## A search among films that contain gallium for a wanted value of work function

Which of the 10 films that contain gallium has a work function within 0.02 eV of 4.54 eV? I calculated the candidates in turn with PBE, using GPAW 26.7.0. The table below gives the mean nearest-neighbour distance of the candidates, taken from earlier calculations.

| candidate | crystal structure | film | mean nearest-neighbour distance (Å) |
|---|---|---|---|
| Al6GaGe(100) | – | 13 Å, Ge at the surface | 2.800 |
| MnGa(110) | P4/mmm | 9.6 Å | 2.630 |
| ZnGa4PtSi4(010) | – | 12 Å, Si at the surface | 2.467 |
| CaAl2GaAs(11-20) | P3m1 | 6.3 Å | 2.683 |
| GaAu(001) | – | 13 Å, Ga at the surface | 2.651 |
| Ta2Ga3(100) | – | 10 Å, Ga at the surface | 2.724 |
| Ga2SnPb(100) | – | 11 Å, Pb at the surface | 3.051 |
| AlGaAu(110) | half-Heusler | 6.5 Å | 2.649 |
| GaInBi2(001) | P4_2/nmc | 19.7 Å | 3.039 |
| GaCo2Sn(110) | P4/mmm | 6.4 Å | 2.541 |

For films that contain gallium, previous results indicate that the mean nearest-neighbour distance and the work function tend to move in opposite directions: where the mean nearest-neighbour distance is larger, the work function is mostly smaller. This informs the order of candidates. For the first candidate, CaAl2GaAs(11-20), the work function comes out as 3.96 eV. That is too low, so the next candidate should have a smaller mean nearest-neighbour distance: GaCo2Sn(110), at 2.541 Å. It gave 4.54 eV. This is the crystal in question, and the search ends after two runs.